This section looks for a formation energy of −2.3938 eV/atom among 13 crystals that contain niobium, with a tolerance of 0.1000 eV/atom. Calculations use HSE06 in the unnamed plane-wave code and are done one by one.

Earlier calculations give the mean nearest-neighbour distance for each candidate. These values are listed below.

```
candidate	mean nearest-neighbour distance (Å)
NbAu3 (P4/mmm)	2.8880
NbCo2Rh (P4/mmm)	2.6010
Nb6CoRh (Pm-3)	2.6066
NbInO4 (P2/c)	1.9457
NbAl5Ni2 (I4/mmm)	2.4819
NbMoAs4 (P2/m)	2.5566
Sc2TaNbO8 (P2)	1.9431
NbIn (R-3m)	2.9356
Nb3Ni (Pm-3n)	2.6014
NbGaO4 (P2/c)	1.9131
TaNb5Co4Cu2 (I4/mmm)	2.6391
NbAl5Co4 (P4/mmm)	2.4752
TiNbSi3Ge (C2)	2.5484
```

Earlier data on crystals that contain niobium show a trend. A larger mean nearest-neighbour distance mostly comes with a higher formation energy.

1. The first candidate is NbAl5Co4. Its formation energy comes out at −0.4367 eV/atom.
2. The result exceeds the target. We move to NbGaO4, with a smaller mean nearest-neighbour distance of 1.9131 Å, and get −2.4140 eV/atom.

This is the crystal sought. The search ends after two runs.